This search looks for a crystal among 13 films that contain indium whose ionisation energy comes to 4.44 eV, to within 0.07 eV. Each is calculated in turn with PBE in GPAW 26.7.0.

Band gap of the candidates, from earlier calculations:

```
candidate         crystal structure                    film  band gap (eV)
LiInSe2(010)                 Pna2_1                  17.1 Å           1.72
InAuTe2(11-20)                  R3m                   9.3 Å           0.79
InAuTeSe(11-20)                 R3m                   4.5 Å           1.85
In2BiSb(11-20)                    –  7 Å, Bi at the surface           0.23
Al2InAs2P(100)                 Imm2                   4.1 Å           1.89
In2AsP(001)                   P2_13                   3.7 Å           1.78
InAs(110)               zinc blende                  10.9 Å           0.58
Ga2InBi3(100)                 I-4m2                   4.6 Å           0.52
InSb(11-20)                wurtzite                   4.7 Å           1.40
AlInO3(001)                    C2/m                  17.6 Å           0.98
InTe(101)                    I4/mcm                   8.3 Å           0.53
Al3InP4(11-20)                 P3m1                   7.9 Å           1.89
AlGaInSb3(11-20)               P3m1                   4.5 Å           1.16
```

Earlier results on films that contain indium show a trend: where band gap is larger, ionisation energy is mostly higher. Candidates are chosen with this in mind.

First candidate: InAs(110). Ionisation energy: 4.86 eV. The result is above target, so In2BiSb(11-20), with a smaller band gap of 0.23 eV, is next. It gives 4.39 eV. This crystal meets the target within tolerance. The search stops here.